The question here is which of 9 crystals that contain tantalum has a maximum zone-centre phonon frequency without LO shift of 594.64 cm⁻¹, within 8.00 cm⁻¹. The maximum zone-centre phonon frequency without LO shift is calculated one candidate at a time with PET-MAD-S 1.6 in UPET 0.3.1. The following table lists the bulk modulus of each candidate, taken from earlier calculations.

| candidate | structure | bulk modulus (GPa) |
|---|---|---|
| Ta2S5 | Pbam | 19.28 |
| Ta3Si5Ge | C2 | 162.94 |
| Ta2Nb3N5 | P-6m2 | 279.78 |
| TiTa2W2C5 | I4/mmm | 293.15 |
| TaNb3As2N2 | Cm | 208.77 |
| HfTaC2 | Pm | 237.13 |
| Ta2NbW2C5 | R-3m | 279.48 |
| Ta3Nb2C5 | C2/m | 237.74 |
| TaMo2N3 | R32 | 236.28 |

Earlier results for crystals that contain tantalum show that those with a higher bulk modulus mostly have a higher maximum zone-centre phonon frequency without LO shift. This guides the choice of the next candidate. A first calculation, for TiTa2W2C5, yields 676.68 cm⁻¹. That is above the target, so we choose Ta3Nb2C5, whose bulk modulus of 237.74 GPa is lower. It gives 592.09 cm⁻¹. The search is complete after two runs, with this crystal as the result.